For Ga3InN4 (Cm), we are looking for the biaxial strain in the (100) plane that gives a strain normal to the plane of -0.9 % within 0.2 %. Each run is a PBEsol calculation in VASP. Runs are only possible at -3, -1.5, +1.5 and +3 %.

The first run, at -3 %, gives 1.7 %.

Our current value is too high, and a crystal that is stretched in a plane usually gets thinner across it. That tells us which side to search, so the next setting was +1.5 %, giving -0.8 %. With that inside the tolerance, we can stop. The search used two runs altogether.